**Choice of a crystal among crystals of three elements by effective electron mass**

Of 13 crystals of three elements, one is sought whose effective electron mass comes to 0.360 mₑ, within 0.030 mₑ. Each candidate is calculated in turn with mBJ in VASP 6.6.1. The geometries used here had been relaxed with r2SCAN. The band gap of each candidate is known from earlier calculations and is listed below.

| candidate | band gap (eV) |
|---|---|
| Ga3InSb4 (P-43m) | 0.5 |
| LiNbO3 (R-3c) | 3.3 |
| Sr2ZnP2 (I4/mmm) | 1.2 |
| Ge3SnO8 (C2/m) | 3.2 |
| Mg4Zn3O7 (R-3m) | 4.3 |
| Sc2AlN3 (C2/m) | 1.5 |
| ZrHf3O8 (P1) | 5.2 |
| Na2HgS2 (I4/mmm) | 2.9 |
| InTl3S4 (I422) | 0.6 |
| Si2SnO6 (C222) | 5.8 |
| AlIn2N3 (Immm) | 1.9 |
| Y3Al4N7 (C2/m) | 2.1 |
| Na2HgSe2 (I4/mmm) | 2.2 |

The search is guided by a trend seen in earlier results for crystals of three elements: where the band gap is larger, the effective electron mass is mostly larger as well.

The calculation for ZrHf3O8 comes first and yields 1.856 mₑ.

Since the value lies above the target, Ga3InSb4 is chosen next for its smaller band gap of 0.5 eV. It yields 0.038 mₑ.

By a linear estimate, the target lies at a band gap of about 1.3 eV. The next candidate is Sr2ZnP2, nearest at 1.2 eV, with a result of 0.527 mₑ.

A straight line through the two latest results gives about 1.0 eV for the band gap. The nearest candidate left, InTl3S4 at 0.6 eV, gives 0.361 mₑ.

Its result meets the target of 0.360 mₑ within the tolerance, and the search among the crystals ends.